At what biaxial strain in the (0001) plane does the c-axis lattice thermal conductivity at 300 K of Al2O3 (R-3c) reach 49 W/(m K), within 1 W/(m K)? Calculations with PET-OMat-S+D3(BJ) in UPET were used to find out. Calculations are available only at the following settings: -2, -1, 0, +1 and +2 %.

The search begins at 0 %, which gives 38 W/(m K). The result lies below the target. To learn which way to move, a second run was made at +2 %, and it gives 29 W/(m K). A straight-line estimate through the last two runs lands at about -2.4 %. Since -2 % is the nearest available setting, that was run next, giving 49 W/(m K). The search is finished: the result lies within the tolerance, reached in three runs.